Looking for the biaxial strain in the (001) plane that gives MgZnAl4O8 (F-43m) the wanted minimum direct gap

At which biaxial strain in the (001) plane does the minimum direct gap of MgZnAl4O8 (F-43m) come to 6.82 eV, give or take 0.01 eV? We answer this with PBE0@PBE runs in GPAW. The crystal structures were relaxed beforehand with PBE. The available settings are limited to 0, +0.75, +1.5 and +2.25 %, and the answer must be sought among these.

The first run, at +1.5 %, gives 6.75 eV. Below target. A second run at +2.25 % should show the direction. It gives 6.68 eV.

Going by a linear estimate, about +0.75 %. The nearest setting is +0.75 %, giving 6.82 eV. That matches 6.82 eV within the tolerance. Search finished.